We determine the biaxial strain in the (0001) plane for which the volume per atom of NbWSeS3 (P3m1) equals 18.96 Å³ within 0.08 Å³, and we do so by running PBE+D3(BJ) calculations in VASP 6.6.1. The calculations are possible at -2.4, -1.2, 0, +1.2 and +2.4 % and at no other setting.

We begin with a run at 0 %, which gives 18.57 Å³. The current value is too low, and stretching a crystal usually gives it more volume. The next setting is therefore +2.4 %. It returns 19.34 Å³. Drawing a straight line through the last two results, we place the target at about +1.2 %. At +1.2 %, the nearest setting we can use, the result is 18.95 Å³. The result falls within the tolerance, so no further run is needed.

Here are all the runs described above, listed from first to last:

```
strain (%)  volume per atom (Å³)
0                          18.57
2.4                        19.34
1.2                        18.95
```